Which of 15 crystals that contain lead has a volume per atom of 13.679 Å³, within 0.700 Å³? To find out, the volume per atom was calculated for one candidate after another with PBEsol in VASP 6.6.1. The mean atomic mass was already available for all the candidates and is listed below.

```
candidate            mean atomic mass (u)
Li6NiPb2 (P-62m)                    57.19
SnPbTeSe (Pm)                      133.12
Ta2PbBi2O9 (I4/mmm)                 80.79
Si3Ge2PbC6 (P31m)                   42.40
YbPbS2 (R-3m)                      111.09
MoSnPbO6 (P312)                     57.54
GePbC (P-3m1)                       97.28
Li2PbBiP (P4mm)                     92.21
Al2SnPbO6 (R32)                     47.59
CuWPb2S6 (I4/m)                     85.41
SnPbTeO2 (I4mm)                     97.10
SiGeSnPb (Pm)                      106.66
SnPb3Se4 (Pm-3m)                   132.02
CdSiPbTe4 (R3m)                    122.58
Pd2Pb3 (P-3m1)                     166.89
```

In earlier results for crystals that contain lead, the mean atomic mass and the volume per atom mostly rise together, with a higher mean atomic mass going with a larger volume per atom, and this guided the choice.

1. The calculation for SiGeSnPb, the first candidate, gives 29.010 Å³.
2. As this is too high, a crystal with a lower mean atomic mass was needed, and Si3Ge2PbC6, at 42.40 u, gives 11.951 Å³.
3. Based on a straight line through the last two results, the mean atomic mass needed is about 48.91 u. The closest remaining candidate is Al2SnPbO6 (47.59 u), giving 10.631 Å³.
4. For Al2SnPbO6 the value went the wrong way, which shows that the mean atomic mass does not decide everything. The search carries on from here. Since the result is too low, I moved to MoSnPbO6, whose mean atomic mass is higher at 57.54 u, and this gives 14.308 Å³.

Since this is within the tolerance, the search ended here with the crystal that was being looked for, having needed four runs.